Matching a wanted band gap within crystals of three elements

Target: a band gap of 3.739 eV, with a tolerance of 0.060 eV, from a pool of 12 crystals of three elements. We calculate candidates one by one with revPBE+D3(BJ) in SIESTA. For each candidate, the formation energy is already known from earlier calculations, as listed here.

```
candidate	structure	formation energy (eV/atom)
Rb2ICl	P4/mmm	-2.146
CaZn2As2	P-3m1	-0.618
CdHg2Te3	Imm2	-0.122
Ga3AsP2	P3m1	-0.336
RbCuO	I4/mmm	-0.870
CsGeI3	P4/mbm	-1.353
ZnSiN2	R3m	-0.658
In4SbP3	P-43m	-0.055
Na3Ag2F5	R-3m	-2.138
Cd3Se2S	I-4m2	-0.564
Ag2HgI4	I-4	-0.511
Mg4As2Te	P-6m2	-0.311
```

The choice follows a trend seen for crystals of three elements. Earlier results show that a higher formation energy mostly comes with a smaller band gap. We start with RbCuO: 1.270 eV. Since that is too low, we choose Rb2ICl, with a lower formation energy of −2.146 eV/atom, and obtain 3.702 eV. That is close enough to 3.739 eV. This crystal is the answer, and the search took two runs.